The task is to find the strain along [110] under uniaxial stress that brings the volume per atom of ZrHfCo4Si4 (P4/mmm) to 13.133 Å³, within 0.010 Å³. Each run is a PBEsol calculation in VASP. Only the settings 0, +1.2, +2.4 and +3.6 % are open to us.

At 0 %, the first run yields 13.055 Å³. At this point the value is too low. A known fact helps here: stretching a crystal usually gives it more volume. It points the search toward +1.2 %. The value for +1.2 % is 13.139 Å³.

That result is close enough to the target of 13.133 Å³. The search stops here. Interpolation gives about +1.11 % as the setting for exactly 13.133 Å³.